### The biaxial strain in the (001) plane at which WMoO6 (P4mm) has the wanted density

Goal: find the biaxial strain in the (001) plane at which WMoO6 (P4mm) has a density of 5.445 g/cm³ (±0.005 g/cm³). All runs used SevenNet-0 in SevenNet. Runs are only available at -2.4, -1.6, -0.8 and 0 %.

I started at -2.4 % and got 5.465 g/cm³. Since stretching a crystal usually lowers its density and the value so far is too high, -0.8 % is the next setting to try. It gives 5.413 g/cm³. A linear estimate from the last two runs points to about -1.78 %, so I ran the nearest setting, -1.6 %: 5.448 g/cm³. That is close enough, so the search stops after three runs.